We look for the pressure that brings the minimum direct gap of NbFeSb (half-Heusler) to 1.31 eV (tolerance 0.01 eV), calculating with LDA in ABINIT 10.8.3. Runs are restricted to 0, 3, 6 and 12 GPa, and no other settings can be requested.

The first run, at 0 GPa, gives 1.25 eV. 6 GPa is tried next and gives 1.31 eV. It was the only direction left, because the first run used an extreme setting and its value was too low. The result lies within the tolerance, and the search ends after two runs.